Finding the strain along [1-100] under uniaxial stress that gives Al2GaIn2P5 (R3m) the wanted minimum direct gap

Using HSE06 in VASP, we search for the strain along [1-100] under uniaxial stress that gives Al2GaIn2P5 (R3m) a minimum direct gap of 1.808 eV, within 0.020 eV. All structures used here had first been relaxed with r2SCAN. The settings available for the runs were 0, +1.2, +2.4 and +3.6 %, and no others.

Our first run is at 0 %, and it comes out at 2.016 eV. Because the starting setting was already at the edge of the range, a result that is too high leaves the search with only one direction to move in. Trying +1.2 % next gives 1.922 eV.

The straight line through the last two points meets the target at roughly +2.7 %. At +2.4 %, the closest available setting, the result is 1.821 eV. Since the result now agrees with the target within the tolerance, no further runs are needed.